Setting the mean nearest-neighbour distance of B6O (R-3m) by adjusting the biaxial strain in the (0001) plane

I ask at which biaxial strain in the (0001) plane the mean nearest-neighbour distance of B6O (R-3m) reaches 1.5462 Å, within 0.0010 Å, and answer this with PBEsol calculations in VASP. For this question I was limited to -3, -2, -1 and 0 %.

I begin at 0 %, where I find 1.5746 Å.

At this point my result was too high. It is known that stretching a crystal usually moves its atoms apart, so the next setting I chose was -2 %, and it yielded 1.5549 Å.

The last two runs, joined by a straight line, put the target at roughly -2.9 %. At -3 %, the nearest available setting, I find 1.5457 Å.

This is close enough to 1.5462 Å to meet the tolerance, and I stopped there.